At which thickness of a film with (110) faces does the minimum direct gap of GaSb (zinc blende) reach 0.55 eV, within 0.05 eV? Calculations with PW91 in SIESTA 5.4.2 answer the question. Before these calculations, the structures were relaxed with a different method, PBE. Calculations are available only at 4.4, 8.8, 13.2 and 17.6 Å.

Starting at 4.4 Å, the result is 1.40 eV.

The search began at the end of the range of settings, where the result came out too high. This leaves settings on one side only. With 8.8 Å the calculation gives 0.92 eV.

Going further in the same direction, the next run is at 17.6 Å, which gives 0.42 eV.

The target lies between the results at 8.8 Å and 17.6 Å, so the next run is at 13.2 Å, between the two. It gives 0.58 eV.

The target is reached within the tolerance, and the search finishes here.

The table below lists all of these runs in the order in which they were made.

```
thickness (Å)  minimum direct gap (eV)
4.4                               1.40
8.8                               0.92
17.6                              0.42
13.2                              0.58
```